**Target band gap for Se (P3_221): a search over biaxial strain in the (11-20) plane**

I search for the biaxial strain in the (11-20) plane that brings the band gap of Se (P3_221) to 0.17 eV ± 0.01 eV, calculating with PBE+D3(BJ) in GPAW. Runs are available at 0, +1.2, +2.4 and +3.6 % and at no other settings.

I start at +2.4 % and obtain 0.24 eV. That is too high, and one run does not show which way to go, so I try +1.2 %. It gives 0.33 eV. A straight line through the last two runs reaches the target at about +3.3 %. The nearest available setting is +3.6 %, which gives 0.17 eV. It matches the target of 0.17 eV within the tolerance. Search complete.